We wish to determine the share of Se replaced by S for which Ga2TeSe (single layer) has a band gap of 1.024 eV, allowing a tolerance of 0.020 eV. Each trial is a calculation with PBEsol, carried out in GPAW. The search is restricted to the settings at which runs can be performed, namely 0, 33.3, 66.7 and 100 %.

At 100 %, the initial run gives 0.899 eV. The first run was placed at one end of the range of settings, and its result came out too low. Only settings on one side are left to try, so the search moves to 66.7 %, which gives 1.029 eV. The result therefore meets the target within the tolerance. In total, two runs were needed. For reference, interpolation between the runs gives about 68.0 % as the setting for exactly 1.024 eV.